## Minimum direct gap of crystals of space group P3m1 that contain nitrogen and selection of a candidate

For 10 crystals of space group P3m1 that contain nitrogen, the task is to find one whose minimum direct gap equals 1.72 eV within 0.06 eV, by calculating the minimum direct gap of single candidates in SIESTA with AM05. The crystal structures used here had previously been relaxed with PBE.

The mean atomic mass of each candidate is already known and is listed below.

| candidate | mean atomic mass (u) |
|---|---|
| Sc3AlIn2N6 | 39.63 |
| ScAlInN3 | 38.13 |
| Sc3Al2BN6 | 23.64 |
| AlGaInN3 | 42.26 |
| Y2Sc3AlN6 | 35.31 |
| Sc3AlGa2N6 | 32.11 |
| AlGaBN3 | 24.92 |
| Al2GaInN4 | 36.82 |
| Y3Al2BN6 | 34.63 |
| GaAlN2 | 31.18 |

For crystals of space group P3m1 that contain nitrogen, earlier results indicate that the minimum direct gap is mostly smaller where the mean atomic mass is higher. The candidates are chosen on this basis.

1. The search begins with ScAlInN3, giving 1.49 eV.
2. Being below the target, the result points to a lower mean atomic mass. For Al2GaInN4 (mean atomic mass 36.82 u), the calculation gave 1.12 eV.
3. The result for Al2GaInN4 moved away from the target, contrary to the rule of thumb, so the mean atomic mass is evidently not the only factor. The search continues. To bring the value up, the next pick had a lower mean atomic mass. It was Sc3AlGa2N6, whose mean atomic mass was 32.11 u, and the result was 2.61 eV.
4. A straight line through the last two results put the target at a mean atomic mass of about 34.92 u. Of the remaining candidates, Y3Al2BN6 came nearest (34.63 u) and gave 1.95 eV.
5. Joining the last two results by a straight line, the target corresponds to a mean atomic mass of approximately 35.51 u. The calculation for Y2Sc3AlN6, the nearest remaining candidate at 35.31 u, gave 1.70 eV.

With this result inside the tolerance, the search among the crystals was concluded after five runs.